At what strain along [100] under uniaxial stress does In2CuAuO4 (C2/m) reach a mean nearest-neighbour distance of 1.9974 Å, within 0.0007 Å? I addressed this with a series of MACE-MPA-0+D3(BJ) calculations in MACE 0.3.16. Calculations can be carried out only at the following settings: -2.4, -1.6, -0.8 and 0 %.

I started the search at 0 %, which gave 2.0120 Å. It is known that stretching a crystal usually moves its atoms apart. As my value so far was too high, I moved to −1.6 %, where the calculation gave 2.0017 Å. The last two runs, joined by a straight line, point to about −2.27 %. At −2.4 %, the closest available setting, I obtained 1.9975 Å. This is close enough to 1.9974 Å to fall within the tolerance, so no further runs were needed.